The task is to find the share of S replaced by Te at which Pb4SeS3 (Pmmm) has a lattice parameter c of 8.9665 Å, within 0.0300 Å, using r2SCAN calculations in VASP 6.6.1. The search is confined to 0, 33.3, 66.7 and 100 %, as these are the only settings at which runs can be made.

To begin with, a calculation at 33.3 % yields 8.7401 Å.

Too low, then. To learn which way the value moves, a second calculation at 100 % follows, and it yields 9.1219 Å.

Going by a straight line through the last two runs, the target should be near 73 %. The nearest setting, 66.7 %, produces 8.9555 Å.

That meets the target within the tolerance, so no further runs are needed.